**Which biaxial strain in the (100) plane gives MgZn3O4 (Cm) the wanted mean nearest-neighbour distance**

The aim was to find the biaxial strain in the (100) plane at which the mean nearest-neighbour distance of MgZn3O4 (Cm) reached 1.9925 Å, within 0.0020 Å. Calculations with PBE in the unnamed plane-wave code were used. Runs were possible only at -4.5, -3, -1.5 and 0 %.

The search started at -1.5 %, which gave 1.9806 Å.

It is known that stretching a crystal usually moves its atoms apart. Because the current value was too low, 0 % was chosen next. It gave 1.9925 Å. That met the target of 1.9925 Å within the tolerance, which closed the search.